### Choosing among crystals of space group Cm to match a set maximum zone-centre phonon frequency without LO shift

Which of 12 crystals of space group Cm has a maximum zone-centre phonon frequency without LO shift of 963 cm⁻¹, to within 30 cm⁻¹? Calculations with PBE in VASP, one candidate at a time, answer this. Earlier calculations give the following volumes per atom for the candidates.

```
candidate   volume per atom (Å³)
Ga3SbAsP                   24.77
AlGaIn2Sb4                 33.26
SiGeN2O                    13.09
Sc2TiSiO7                  12.61
ZrHfPb2O6                  14.83
TaNbP2                     16.00
LiPSe2                     20.84
In3SbAsP                   30.75
Ge2BiSbTe5                 33.05
ZnCd2Te3                   33.93
Al2NiCu                    12.86
Al3SbAsP                   24.69
```

In earlier work on crystals of space group Cm, the maximum zone-centre phonon frequency without LO shift has generally been lower where the volume per atom is larger, so we pick candidates with that in mind. The search begins with Ge2BiSbTe5, giving 161 cm⁻¹. Too low, then, so we look for a smaller volume per atom and pick Sc2TiSiO7 (12.61 Å³). The result is 974 cm⁻¹. This crystal is the one sought, which ends the search after two runs.